### Selection of a crystal with a target bulk modulus from crystals that contain tellurium

The target is a bulk modulus of 31.8 GPa, within 0.9 GPa, among 9 crystals that contain tellurium. The bulk modulus is obtained for one candidate at a time from PET-OMat-S calculations in UPET.

The following table lists the volume per atom of the candidates, taken from earlier calculations.

| candidate | volume per atom (Å³) |
|---|---|
| ZnCd5Te4Se2 (P3m1) | 33.0 |
| BaTiTe2H2 (Pmm2) | 20.5 |
| Zn4TeSe3 (P-43m) | 25.1 |
| Zn2CdHg3Te3S3 (Cm) | 29.3 |
| Ag4TeS5 (I4/m) | 19.7 |
| Zn4Hg2Te4SeS (C2) | 29.2 |
| GaInAg2Te4 (Aem2) | 33.6 |
| CdTe (wurtzite) | 36.4 |
| BeCu2GeTeSe3 (P1) | 22.1 |

For crystals that contain tellurium, earlier results indicate that the bulk modulus is mostly lower where the volume per atom is larger. The choice of the next candidate follows this. Starting with ZnCd5Te4Se2, the calculation gives a bulk modulus of 38.1 GPa. This is too high, so a crystal with a larger volume per atom is taken next: CdTe, whose volume per atom is 36.4 Å³. It gives 32.3 GPa. The search is complete, since this crystal meets the target, 31.8 GPa.